**Candidates for a target density of states near the Fermi level among films with (001) faces that contain zirconium**

Sought: a crystal, out of 12 films with (001) faces that contain zirconium, whose density of states near the Fermi level is within 0.1 states/eV per atom of 1.3 states/eV per atom. Method: PBEsol. Program: VASP. One candidate per run.

Values of the mean nearest-neighbour distance from earlier calculations are given for each candidate in the table below.

```
candidate        crystal structure                    film  mean nearest-neighbour distance (Å)
Zr2AlPt(001)                     –  8 Å, Al at the surface                                 2.73
ZrTiN2(001)                   Pmmn                  12.4 Å                                 2.13
ZrSi2(001)                    Fddd                  11.2 Å                                 2.57
ZrAg(001)                   P4/nmm                  13.1 Å                                 2.86
Zr(001)                        fcc                   4.5 Å                                 2.99
ZrNi4As2(001)             P4_2/mnm                   3.7 Å                                 2.37
Zr2TaC3(001)                I4/mmm                  20.6 Å                                 2.23
Zr2PtSi(001)                     –  8 Å, Si at the surface                                 2.69
ZrNb(001)                   P2_1/m                  11.3 Å                                 2.78
Zr2Hf3Si10(001)                  –  9 Å, Zr at the surface                                 2.52
Zr2Ag(001)                  I4/mmm                  17.9 Å                                 2.97
Zr4SeN4O(001)                    –  8 Å, Se at the surface                                 2.13
```

Earlier results for films with (001) faces that contain zirconium show that those with a larger mean nearest-neighbour distance mostly have a higher density of states near the Fermi level. This guides the choice of candidates.

Zr2AlPt(001) is taken first. Result: 0.9 states/eV per atom. This is too low, so a crystal with a larger mean nearest-neighbour distance is next: Zr(001), with a mean nearest-neighbour distance of 2.99 Å. It gives 1.3 states/eV per atom. With a deviation from 1.3 states/eV per atom inside the tolerance, this crystal is the one sought.